The mean nearest-neighbour distance of crystals that contain arsenic and the selection of a candidate

This section seeks, among 11 crystals that contain arsenic, one whose mean nearest-neighbour distance is 2.3656 Å within 0.0050 Å. Each candidate is calculated in turn with PBEsol+D3 in GPAW.

The following table gives the known mean atomic mass of every candidate.

| candidate | structure | mean atomic mass (u) |
|---|---|---|
| ZnSnAs2 | I-42d | 83.48 |
| Ga2AsP | C2/m | 61.34 |
| Ga4AsP3 | P-43m | 55.84 |
| In2BiAs | P-4m2 | 128.39 |
| Al3SbAs2 | P3m1 | 58.76 |
| Ga2AsP | Cm | 61.34 |
| Zn3Al3SbAs2Se3 | Cm | 65.47 |
| GaIn2AsP2 | Imm2 | 72.71 |
| MgSiAs2 | P3m1 | 50.56 |
| ZnAlAsSe | R3m | 61.56 |
| Ga2AsP | R3m | 61.34 |

As earlier results for crystals that contain arsenic show, those with a higher mean atomic mass tend to have a larger mean nearest-neighbour distance, which serves as a guide in choosing candidates.

1. Starting with Al3SbAs2, the calculation gives 2.4803 Å.
2. Too high a result points to a lower mean atomic mass, and MgSiAs2, at 50.56 u, is calculated next, yielding 2.3676 Å.

This crystal is therefore the one that was sought.